We search 11 crystals with the half-Heusler structure that contain tin for a band gap of 0.360 eV, within 0.020 eV. Candidates are calculated one by one with r2SCAN in GPAW.

The table below shows the volume per atom of each candidate, as found in earlier calculations.

```
candidate	volume per atom (Å³)
TiPtSn	19.8
LiInSn	25.3
TiPdSn	19.6
LiAlSn	22.0
ZrPdSn	21.4
ScAuSn	22.6
HfPdSn	21.1
ScAgSn	22.7
InAgSn	26.1
ZrNiSn	19.0
HfNiSn	18.7
```

Among crystals with the half-Heusler structure that contain tin, those with a larger volume per atom mostly have a smaller band gap, according to earlier results. The search follows this.

1. The first candidate is ScAuSn. Its band gap comes out as 0.226 eV.
2. Since the value is too low, the next candidate has a smaller volume per atom. That is ZrPdSn, with 21.4 Å³. Its result is 0.566 eV.
3. A linear estimate from the last two points gives a volume per atom of about 22.1 Å³. Of those left, LiAlSn comes nearest, with 22.0 Å³. It gives 0.355 eV.

This crystal fits. No further candidate is needed.